Which of 10 crystals that contain oxygen has an elastic constant C33 of 92.9 GPa, to within 10.0 GPa? We calculate the elastic constant C33 one candidate at a time with PBEsol in VASP.

From earlier calculations, the candidates have the following volumes per atom.

```
candidate    structure  volume per atom (Å³)
Li8SnO6         P6_3cm                  9.94
Ba2TaVO6        P4/mmm                 13.05
AlBO3             R-3c                  7.94
ZrZnO3             R3c                 11.61
BaTaSbO6          P312                 15.81
BaSr2CaSb2O       I4mm                 30.30
SrAgO2          P4/mmm                 14.55
HfGe2SnO8        I-4m2                 11.53
HfTiPb2O6          R3m                 13.11
SrTiO3          I4/mcm                 11.80
```

Among crystals that contain oxygen, a larger volume per atom has in earlier results mostly gone with a lower elastic constant C33, and we use this to pick the next candidate.

For SrAgO2, the first candidate, the elastic constant C33 is 138.8 GPa. The result is above the target. Next is BaTaSbO6, with a larger volume per atom of 15.81 Å³, which gives 94.4 GPa. This crystal is the one we were looking for.